**Selecting among films that contain nitrogen by electron affinity**

Which of 11 films that contain nitrogen reaches an electron affinity of 1.8 eV, within 0.1 eV? Candidates are calculated one after another with r2SCAN in the unnamed plane-wave code.

The band gap of each candidate is known from earlier calculations and is listed below.

| candidate | crystal structure | film | band gap (eV) |
|---|---|---|---|
| La2SeNF(010) | C2/m | 8.1 Å | 2.19 |
| Hf2N2O(100) | C2/m | 11.1 Å | 2.24 |
| AlGaAsN(11-20) | P3m1 | 10.6 Å | 0.64 |
| Sc3Al2N5(100) | C2/m | 6.9 Å | 1.87 |
| Al2In2P3N(11-20) | P3m1 | 5.8 Å | 1.34 |
| Sc3GaIn2N6(100) | C2/m | 9.7 Å | 0.19 |
| YScInN3(110) | I4mm | 9.4 Å | 1.20 |
| In5P3N2(11-20) | R3m | 5.8 Å | 0.70 |
| Ga2In2AsPN2(11-20) | – | 7 Å, P at the surface | 0.21 |
| CsCN(010) | Amm2 | 11.5 Å | 4.93 |
| AlGaPN(11-20) | R3m | 8.6 Å | 0.45 |

Earlier results for films that contain nitrogen show that those with a larger band gap mostly have a smaller electron affinity. This guides the choice of the next candidate.

1. First run: AlGaPN(11-20), giving 4.4 eV.
2. To bring the value down, La2SeNF(010) (band gap 2.19 eV, so larger) is tried: 1.8 eV.

The target is met within the tolerance, and this crystal ends the search.